## Which of the crystals of space group I-42m that contain sulfur has the wanted formation energy

Which of 8 crystals of space group I-42m that contain sulfur has a formation energy of -0.3972 eV/atom, within 0.0200 eV/atom? To find out, the formation energy is calculated with PET-MAD-S 1.6 in UPET 0.3.1 for one candidate at a time.

As a guide, the following table lists the known mean atomic mass of each candidate.

| candidate | mean atomic mass (u) |
|---|---|
| Zn2AlCuS4 | 44 |
| ZnAu2SiS4 | 77 |
| BeAg2SnS4 | 59 |
| Cu2HgSnS4 | 72 |
| Zn2InCuS4 | 55 |
| Zn2GaCuS4 | 49 |
| Mg4TeSe2S | 52 |
| ZnCu2GeS4 | 49 |

For crystals of space group I-42m that contain sulfur, earlier results indicate that the formation energy is mostly higher where the mean atomic mass is higher. The choice of candidates follows this trend.

We begin with ZnCu2GeS4, whose formation energy comes out at -0.5920 eV/atom. To raise the value, the next candidate is Zn2InCuS4, with a higher mean atomic mass, namely 55 u. Its result is -0.8372 eV/atom. Here the rule of thumb fails, since Zn2InCuS4 lies further from the target than before. Other factors besides the mean atomic mass play a part, and the search continues. Since the value is too low, we choose ZnAu2SiS4, which has a higher mean atomic mass of 77 u. The calculation yields -0.4109 eV/atom. This crystal therefore meets the target of -0.3972 eV/atom within the tolerance, and the search ends after three runs.